Using PBE in GPAW 26.7.0, we calculate the ionisation energy of 11 films with (10-10) faces one by one until one reaches 6.54 eV within 0.09 eV.

Earlier calculations give the following band gap for the candidates:

```
candidate,crystal structure,film,band gap (eV)
SiPb(10-10),wurtzite,3.8 Å,0.65
AlAuO2(10-10),P6_3/mmc,12.7 Å,0.26
SiC(10-10),wurtzite,"13.4 Å, H-capped",2.63
HfSiC2(10-10),P6_3mc,5.8 Å,0.93
BaLiBi(10-10),P-62m,14.5 Å,0.49
LiCl(10-10),wurtzite,3.4 Å,6.00
LiI(10-10),wurtzite,11.9 Å,4.40
NaNbS2(10-10),P6_3/mmc,5.9 Å,0.21
SiGe3(10-10),P6_3mc,"3.5 Å, H-capped",1.63
Mg3Te2S(10-10),–,"12 Å, S at the surface",2.32
Pb3Te2Se(10-10),P-3m1,11.8 Å,0.48
```

Earlier results show that for films with (10-10) faces the band gap and the ionisation energy mostly rise together: a larger band gap, a higher ionisation energy. The choice follows this rule. The first calculation, for Pb3Te2Se(10-10), gives 4.59 eV. Since the value is too low, we pick SiC(10-10), whose band gap is larger at 2.63 eV. The result is 4.93 eV. This is too low, so next is a crystal with a larger band gap: LiI(10-10), with 4.40 eV. It gives 6.57 eV. This crystal is therefore the one looked for. Search complete after three runs.